### Which strain along [010] under uniaxial stress puts the transverse strain of TaMoN2 (Imm2) where we want it

The question is at which strain along [010] under uniaxial stress the transverse strain of TaMoN2 (Imm2) reaches −0.69 %, within 0.07 %. I answered it with PET-OMAD-S calculations in UPET. You can't pick an arbitrary value here. Runs are possible only at -2.4, -1.2, +1.2 and +2.4 %.

Starting at +1.2 %, the run gives −0.35 %. At this point the result is too high. The physics helps here: a crystal that is stretched in one direction usually shrinks across it. So +2.4 % is the sensible next step, and it returns −0.66 %. That is within the tolerance, so the search stops here.